The question here: at what biaxial strain in the (100) plane does the volume per atom of Cu2SiSe3 (Cc) reach 21.573 Å³, within 0.070 Å³? We answer it with r2SCAN calculations in VASP. Only the settings 0, +1.5, +3 and +4.5 % can actually be computed here.

The first run, at 0 %, gives 20.682 Å³. So far the result is too low. We know that stretching a crystal usually gives it more volume. That points us to +3 %, and this run gives 21.543 Å³. That is within the tolerance, so the search ends here after two runs.